### Setting the mean nearest-neighbour distance of CsPbBr3 (cubic perovskite) by varying the share of Pb replaced by Sn

At what share of Pb replaced by Sn does the mean nearest-neighbour distance of CsPbBr3 (cubic perovskite) reach 3.2075 Å, to within 0.0030 Å? We answer this with PET-OMat-S+D3(BJ) calculations in UPET 0.3.1. Since calculations could be done at 0, 25, 50, 75 and 100 % only, the question must be answered among these values.

We begin at 25 % and obtain 3.1849 Å.

We are below the target, but one result is not enough to fix the direction. A run at 50 % gives 3.1667 Å.

The step was in the wrong direction. Turning back, we try 0 %, which gives 3.2092 Å.

This lies within the tolerance, so 3.2075 Å counts as reached after three runs in total.